The target is a maximum zone-centre phonon frequency without LO shift of 329.14 cm⁻¹, within 60.00 cm⁻¹. There are 9 crystals of space group I4/mmm to choose from. Candidates are calculated one by one, using PBEsol in SIESTA.

The table below shows the volume per atom for each candidate. These values come from earlier calculations.

```
candidate	volume per atom (Å³)
BaLi2Ta2O7	12.0
K2Na3Cl5	25.9
BaCu2S2	18.6
BaMg4	30.7
SrC2	18.7
Tl4Bi3Sb	29.9
CaAl2	21.6
NiCuSn	14.4
CaC2	15.5
```

The choice is guided by earlier results. In crystals of space group I4/mmm, the volume per atom and the maximum zone-centre phonon frequency without LO shift mostly move in opposite directions. A larger volume per atom points to a lower maximum zone-centre phonon frequency without LO shift. Start with CaC2. The calculation gives 1848.00 cm⁻¹. That is too high. So the next crystal should have a larger volume per atom. The choice is Tl4Bi3Sb, with a volume per atom of 29.9 Å³. It gives 84.19 cm⁻¹. Draw a straight line through the last two results. It reaches the target near a volume per atom of 27.9 Å³. The closest remaining candidate is K2Na3Cl5, with 25.9 Å³. Its result is 238.19 cm⁻¹. The last two results define a straight line. That line meets the target at a volume per atom near 23.5 Å³. So CaAl2 is next, at 21.6 Å³. It yields 269.66 cm⁻¹. This crystal meets the target of 329.14 cm⁻¹. The search is complete.